Picking a candidate from films with (110) faces by electron affinity

This memo tracks a search through 10 films with (110) faces for an electron affinity of 4.9 eV, within 0.1 eV. Each candidate is run separately with PBEsol in the unnamed code.

Here is the band gap of each candidate, taken from earlier calculations:

| candidate | crystal structure | film | band gap (eV) |
|---|---|---|---|
| CdS(110) | zinc blende | 18.5 Å | 1.3 |
| SnSeS(110) | Imma | 8.0 Å | 0.7 |
| ScAlN2(110) | P4/mmm | 10.7 Å | 1.2 |
| CdSiP2(110) | I-42d | 14.0 Å | 1.1 |
| GaAlN2(110) | P4/mmm | 12.4 Å | 0.9 |
| HgTe(110) | zinc blende | 7.0 Å | 0.7 |
| LiGe2N3(110) | Cmc2_1 | 14.3 Å | 2.5 |
| Cd2Ge2As3P(110) | – | 8 Å, P at the surface | 0.6 |
| NaPN2(110) | I-42d | 7.0 Å | 2.9 |
| V2Mn2O7(110) | C2/m | 10.0 Å | 0.4 |

The choice is guided by earlier results for films with (110) faces, where a larger band gap usually came with a smaller electron affinity.

For the first candidate, HgTe(110), the electron affinity is 4.1 eV.

The result is below target, so a smaller band gap is called for. V2Mn2O7(110) has 0.4 eV and comes out at 4.9 eV.

This is the crystal we were looking for, so the search stops after two runs.